**Finding a suitable electron affinity among films that contain gallium**

This page records a search among 11 films that contain gallium for an electron affinity of 3.74 eV (tolerance 0.05 eV). Each candidate was calculated individually with r2SCAN as implemented in the unnamed code. The following table lists the band gap of each candidate, taken from earlier calculations.

```
candidate,crystal structure,film,band gap (eV)
GaBiO3(001),Pcca,5.0 Å,2.7
Ga2InAsP2(010),Imm2,6.0 Å,0.2
Al2Ga3SbP4(11-20),R3m,3.9 Å,2.1
TaGaO4(001),P2/c,5.0 Å,3.4
AlGa4As3P2(100),I-4m2,5.9 Å,0.6
GaIn3P4(010),Cm,10.2 Å,1.4
AlGaInP3(010),Imm2,5.9 Å,0.7
Al4GaAsP4(11-20),R3m,3.9 Å,2.5
GaCuO2(11-20),R-3m,8.9 Å,1.0
GaInSb2(11-20),P3m1,9.1 Å,1.2
Al2Ga3InSb6(010),Cm,19.7 Å,0.8
```

For films that contain gallium, earlier results indicate that the electron affinity is mostly smaller where the band gap is larger. The choice of candidates follows this tendency.

For GaBiO3(001), the first candidate, the calculated electron affinity is 2.57 eV.

As the result falls short of the target, the search moves to a smaller band gap. The next candidate, GaCuO2(11-20) (1.0 eV), yields 3.75 eV.

The result falls within the tolerance, so this crystal is the one that was looked for, and the search ends after two runs.